Biaxial strain in the (111) plane as a control of the density in Si3N4 (I-43d)

This section locates, by SCAN calculations in VASP 6.6.1, the biaxial strain in the (111) plane for which the density of Si3N4 (I-43d) equals 3.56 g/cm³ within 0.01 g/cm³. Calculations are available only at -1.5, -1, -0.5 and 0 %.

We begin at 0 %, which gives 3.50 g/cm³.

It is known that stretching a crystal usually lowers its density. As the result was too low, the search moved to −0.5 % and obtained 3.53 g/cm³.

A straight line through the two most recent points meets the target near −1.00 %. The run at −1 %, the nearest possible setting, yields 3.56 g/cm³.

With this, the search for 3.56 g/cm³ is complete after three runs.

For reference, the table gives all runs in the sequence in which they were performed.

```
strain (%)	density (g/cm³)
0	3.50
-0.5	3.53
-1	3.56
```